Take CdSnO3 (R-3). We change its thickness of a film with (0001) faces until the electron affinity is 4.80 eV, within 0.05 eV. The calculations are PBEsol, done in GPAW. There are runs at 5, 10, 15 and 20 Å. Those are the only settings we can use.

The search begins at 5 Å, which gives 4.17 eV. At the extreme setting used first, the computed value is too low. The remaining settings lie on a single side, and 15 Å is taken next. It gives 5.00 eV.

Between 5 Å and 15 Å the value crosses the target. We try 10 Å in that range and get 4.81 eV. This is close enough to 4.80 eV. We are done, after three runs.